# Ba2TiPbO6 (Amm2): finding the strain along [100] under uniaxial stress that gives the wanted mean nearest-neighbour distance

Target: a mean nearest-neighbour distance of 2.105 Å for Ba2TiPbO6 (Amm2), within 0.001 Å. To get there, the strain along [100] under uniaxial stress is changed and each run is calculated in the unnamed plane-wave code with PBEsol. Runs can be done only at -4.5, -3, -1.5 and 0 %.

Starting at 0 %, the calculation gives 2.118 Å. So far the value is too high. Known from physics: stretching a crystal usually moves its atoms apart. Next run uses -1.5 % and gives 2.112 Å. A straight line through the last two runs reaches the target at about -3.3 %. The nearest available setting is -3 %, which gives 2.105 Å. Done after three runs. The setting -3 % gives 2.105 Å.